## Finding a crystal with the wanted bulk modulus among crystals that contain indium

The aim is to find, among 11 crystals that contain indium, one whose bulk modulus is 48.7 GPa to within 6.0 GPa. Each candidate is calculated in turn with PET-OMat-S+D3(BJ), using UPET.

For each candidate, the mean nearest-neighbour distance from earlier calculations is as follows.

```
candidate,mean nearest-neighbour distance (Å)
In4AsP2N (R3m),2.426
Sc4InN5 (Immm),2.227
In2SbI (P6_3mc),2.923
Al5In3Sb4As2P2 (Cm),2.516
AlInAs2 (P-4m2),2.512
YScIn2N4 (Pmm2),2.302
Al3GaIn2Sb6 (C2),2.688
Al3In3SbAs3P2 (P31m),2.490
ScInB2S6 (R-3),1.964
Al3In3Bi3As2P (Cm),2.538
Al5GaIn6Se6S6 (P31m),2.491
```

For crystals that contain indium, earlier calculations suggest that the mean nearest-neighbour distance and the bulk modulus tend to move in opposite directions: a larger mean nearest-neighbour distance mostly means a lower bulk modulus. That guides which candidate to try.

We start with Sc4InN5, which gives a bulk modulus of 199.4 GPa. The value lies above the target, and In2SbI, whose mean nearest-neighbour distance of 2.923 Å is larger, is tried next. The result is 17.0 GPa. Drawing a straight line through the last two points, the target should sit at a mean nearest-neighbour distance near 2.802 Å. The closest remaining candidate is Al3GaIn2Sb6 at 2.688 Å, which gives 47.5 GPa. That fits the target of 48.7 GPa, so this crystal is the answer.